We search 14 crystals of space group I4/mcm for an elastic constant C12 of 62.24 GPa, allowing 9.00 GPa. The elastic constant C12 of each candidate is computed separately with SevenNet-0 in SevenNet. The table lists the formation energy for each candidate, taken from earlier calculations.

```
candidate  formation energy (eV/atom)
KBa4Sb3O                        -1.34
Ba3HfO5                         -2.92
V2Co                            -0.10
Ta2Co                           -0.28
KBa4P3O                         -1.29
CoMo2                           -0.03
Cs3MgBr5                        -1.84
Cd2Pd                           -0.32
Na2Zn                            0.02
KBa4Bi3O                        -1.28
Th2Al                           -0.24
Ir3Ge                           -0.06
In2Co                           -0.01
PdSi2                           -0.18
```

For crystals of space group I4/mcm, earlier results link a higher formation energy to a higher elastic constant C12 in most cases. Candidates are picked with this in mind.

Starting with CoMo2, we obtain 230.83 GPa. Too high. The next choice is Cs3MgBr5, whose formation energy of -1.84 eV/atom is lower, and its result is 6.51 GPa. From the last two results, a linear estimate points to a formation energy of roughly -1.39 eV/atom. Among those left, KBa4Sb3O is closest with -1.34 eV/atom. It returns 9.26 GPa. The value is short of the target, so we pick KBa4Bi3O, whose formation energy is higher at -1.28 eV/atom. The calculation gives 17.44 GPa. Too low. The next choice is Ta2Co, whose formation energy of -0.28 eV/atom is higher, and its result is 214.89 GPa. The result exceeds the target. We move to a lower formation energy and take Cd2Pd (-0.32 eV/atom), which yields 66.98 GPa. That meets the target of 62.24 GPa within the tolerance. The search ends here, after six runs.